**The volume per atom of TiV4Si3 (I4/mcm) as the biaxial strain in the (001) plane is varied**

Using SevenNet 0.13.0 and SevenNet-0, we look for the biaxial strain in the (001) plane at which the calculated volume per atom of TiV4Si3 (I4/mcm) equals 13.67 Å³, allowing a deviation of 0.05 Å³. For this task, the runs have been set up at -3, -1.5, 0, +1.5 and +3 % and at no other settings.

The first calculation, at 0 %, yields 13.43 Å³. Since the value is too low and stretching a crystal usually gives it more volume, there is no need to test settings on the other side. The next run, at +3 %, produces 13.89 Å³. If we draw a straight line through the two most recent results, it meets the target near +1.6 %. We therefore run at +1.5 %, the closest setting we can use, and get 13.65 Å³. This meets the target of 13.67 Å³ within the tolerance, and the search is complete.